### Finding the biaxial strain in the (0001) plane at which MnCdSeS (R3m) reaches a target maximum atomic spin moment

At which biaxial strain in the (0001) plane the maximum atomic spin moment of MnCdSeS (R3m) comes to 4.216 μB, within 0.005 μB, is settled here by calculations with PBEsol in VASP. Within this work, runs are possible at -2, -1, 0, +1 and +2 % and at no other settings.

First, 0 % is tried, giving 4.199 μB.

One run does not reveal in which direction a higher value lies, so a second run is made at +2 %. The result is 4.230 μB.

A straight line through the last two runs reaches the target at about +1.1 %. The nearest available setting is +1 %, and it gives 4.216 μB.

With this value inside the tolerance, the search is complete after three runs.